Progress on finding the share of Ni replaced by Pt that gives NiSi (Pnma) the wanted lattice parameter b

Our aim was to locate the share of Ni replaced by Pt at which NiSi (Pnma) has a lattice parameter b of 3.321 Å, allowing a deviation of 0.010 Å, and we did this through a series of r2SCAN calculations in the unnamed plane-wave code. Only the settings 0, 25, 50, 75 and 100 % were available for runs, and no values between them have been computed.

We began at 25 % and obtained 3.406 Å.

Since the value was above the target and one run alone gave no indication of direction, we tried 75 % next and obtained 3.548 Å.

The direction turned out to be wrong, so the following run went the other way, to 0 %, where we found 3.315 Å.

Since this is within the tolerance, the search was complete.

For reference, every run mentioned above is collected in the following table in the order it was carried out.

| share replaced (%) | b (Å) |
|---|---|
| 25 | 3.406 |
| 75 | 3.548 |
| 0 | 3.315 |